For KNbO3 (R3m), the shear strain between [11-20] and [1-100] is varied until the mean nearest-neighbour distance reaches 2.0274 Å within 0.0006 Å. Each run is an mBEEF calculation in VASP. At present, the runs are limited to 0, +1.5, +3 and +4.5 %.

Starting at 0 % gives a value of 2.0362 Å. A first run at the edge of the range gave a value that was too high. Because settings remain on one side only, +1.5 % is tried next. It gives 2.0325 Å. Following a straight line through the last two points, the target should be reached near +3.6 %. At +3 %, the closest available setting, the result is 2.0276 Å. With the target of 2.0274 Å met within the tolerance, the search ends.